Here it is shown how the thickness of a film with (11-20) faces can be found at which the electron affinity of MgZnSe2 (P3m1) equals 3.59 eV to within 0.01 eV. Each run is a calculation with PBE in GPAW 26.7.0. The structures were not relaxed in these calculations. They had already been relaxed with PBEsol. Runs are restricted to a fixed set of settings, namely 4.1, 6.1, 8.2 and 10.2 Å.

At 6.1 Å, the first run gives 3.40 eV.

The result is too low, but with only one run it is not known which way the setting should be changed. A second run is therefore made at 4.1 Å, and 3.27 eV is obtained.

Since the last step went the wrong way, a setting on the other side is tried next: 8.2 Å. This gives 3.57 eV.

Since the last step was in the right direction but too short, the next run is made at 10.2 Å, further along. It gives 3.60 eV.

The required accuracy has been reached, and the search is finished with four runs.